Controlling the density of ScInCdO4 (R3m) through the pressure

Which pressure brings the density of ScInCdO4 (R3m) to 6.030 g/cm³, within 0.020 g/cm³, was established by successive PBEsol calculations with SIESTA. Only the settings 0, 2.5, 5, 7.5 and 10 GPa can be examined, as the runs are restricted to these values.

The first calculation, at 7.5 GPa, gives 6.075 g/cm³. It is known that pressure raises the density. As the result so far was too high, the search continued with 2.5 GPa, yielding 5.899 g/cm³. Between 2.5 GPa and 7.5 GPa the value passes through the target, so 5 GPa is chosen next. It gives 5.989 g/cm³. The search ended without a suitable setting. The target of 6.030 g/cm³ lies between the results for the neighbouring settings 5 GPa and 7.5 GPa, but neither comes within the tolerance. The closer of the two is 5 GPa, with 5.989 g/cm³, and a straight line between the two results reaches the target at about 6.2 GPa.